It was to be determined at which biaxial strain in the (001) plane the density of Sc2ZrAs2Se2 (Pmmm) comes to 5.489 g/cm³ within 0.020 g/cm³. Calculations were performed with UPET at the PET-OMAD-S level. Runs are available at -2, -1, 0, +1 and +2 % only.

A first calculation was made at 0 %, yielding 5.306 g/cm³.

A value that is too low has been obtained up to this point. Since stretching a crystal usually lowers its density, the setting −2 % is selected next, and the result is 5.495 g/cm³.

The target of 5.489 g/cm³ is thus met within the tolerance, and the search is ended after two runs.